Calculations with PBE in GPAW are made for one candidate after another, to find which of 13 crystals of two elements has a maximum zone-centre phonon frequency without LO shift of 471.24 cm⁻¹ within 30.00 cm⁻¹.

Known values of the mean atomic mass for the candidates are as follows.

```
candidate,structure,mean atomic mass (u)
Au2S,Pn-3m,142.00
SiGe,Pmm2,50.36
Ba2O3,I4_1md,64.53
SrAl4,I4/mmm,39.11
ScTa,P4/mmm,112.95
Cu2Pt,P-3m1,107.39
CdSe,rock salt,95.69
Al2Rh,P4/mmm,52.29
GePb,P-3m1,139.91
LaAg,CsCl type,123.39
Si3N4,P6_3/m,20.04
MnAu2,I4/mmm,149.63
NiCu3,Fm-3m,62.33
```

The choice is guided by earlier results for crystals of two elements: in these, a higher mean atomic mass mostly accompanies a lower maximum zone-centre phonon frequency without LO shift.

1. The calculation for NiCu3, the first candidate, gives a maximum zone-centre phonon frequency without LO shift of 244.89 cm⁻¹.
2. Since the result is too low, Si3N4 is chosen next for its lower mean atomic mass of 20.04 u. The result is 1028.28 cm⁻¹.
3. From a straight line through the last two points, a mean atomic mass of about 50.11 u is expected to meet the target. SiGe comes closest at 50.36 u and gives 458.80 cm⁻¹.

With the target at 471.24 cm⁻¹, this result is close enough, and the search concludes with this crystal.